### Which of the crystals that contain tellurium has the target effective hole mass?

The aim is to find, among 14 crystals that contain tellurium, one whose effective hole mass is 0.30 mₑ to within 0.01 mₑ. Each candidate is calculated in turn with PBEsol, using Quantum ESPRESSO. Earlier calculations give the minimum direct gap of each candidate, listed below.

| candidate | minimum direct gap (eV) |
|---|---|
| Al2TeC (I-42d) | 0.61 |
| Zn2TeSe (P3m1) | 0.45 |
| Zn2Cd3Te5 (R3m) | 0.68 |
| Na2TeH2O (Pm) | 1.45 |
| Zn2Cd2TeSe3 (P3m1) | 0.43 |
| Zn3CdTe2S2 (Cmm2) | 0.65 |
| CdPbTe2 (R3m) | 1.31 |
| Be2TeSe (P-4m2) | 1.68 |
| MgCd3Te4 (P-43m) | 1.04 |
| ZnBeTe2 (P3m1) | 1.82 |
| Zn5TeSe4 (I-4m2) | 0.99 |
| Mg4TeSe2S (Pm) | 1.80 |
| CaAlInTe2S2 (C2) | 2.24 |
| MgTe (wurtzite) | 2.39 |

Among crystals that contain tellurium, a larger minimum direct gap has mostly gone with a larger effective hole mass in earlier results. We use that to guide the choice. To start, we calculate CaAlInTe2S2 and get 0.43 mₑ. Being too high, this points towards a smaller minimum direct gap. The candidate ZnBeTe2, with a minimum direct gap of 1.82 eV, gives 0.30 mₑ. This is the crystal we were looking for, so the search stops here.